### In search of the right biaxial strain in the (001) plane: the Fermi velocity of Fe2Co (Fmmm)

The aim here is to find the biaxial strain in the (001) plane at which Fe2Co (Fmmm) attains a Fermi velocity of 3.98 ×10⁵ m/s, to within 0.01 ×10⁵ m/s. The answer comes from calculations with PBE, run in Quantum ESPRESSO 7.5. Within this study, a crystal can be computed at -3, -2, -1 and 0 % only.

The search begins at 0 %, where the result is 4.13 ×10⁵ m/s. Since the first run already used an extreme setting and its result came out too high, there was no choice about the direction of the next step. That step was -2 %, with a result of 4.04 ×10⁵ m/s. The two latest results, joined by a straight line, suggest about -3.3 %. At -3 %, the closest available value, the calculation gives 3.98 ×10⁵ m/s. The value is acceptably close to 3.98 ×10⁵ m/s, and no further runs are required.